Out of 9 crystals that contain vanadium, the search looks for one with a volume per atom of 35.7 Å³ ± 0.8 Å³. Each candidate is calculated in turn with PBE in VASP.

The mean atomic mass of each candidate is already known and is listed below.

| candidate | mean atomic mass (u) |
|---|---|
| K3HoV2Se8 (P2_1) | 72.56 |
| CaVPt (Pbcm) | 95.37 |
| DyV2Fe10 (Immm) | 63.29 |
| Tm2VCo5B2 (P4/mbm) | 70.51 |
| V2CoC2 (Pnnm) | 36.97 |
| Hf3VB4 (Pm) | 78.71 |
| Sr3VBi2Sb (Cmce) | 121.93 |
| VCrNi9Mo (R3m) | 60.59 |
| LuVN2F2 (P-4m2) | 48.65 |

Earlier results for crystals that contain vanadium show that those with a higher mean atomic mass mostly have a larger volume per atom. This guides the choice of the next candidate.

The first candidate is V2CoC2, with a volume per atom of 8.9 Å³. Too low, so the search moves to a higher mean atomic mass. CaVPt, with 95.37 u, gives 20.8 Å³. Since the result is below target, Sr3VBi2Sb is chosen for its higher mean atomic mass of 121.93 u. It gives 36.2 Å³. As the result falls within the tolerance, this crystal is the one the search was for.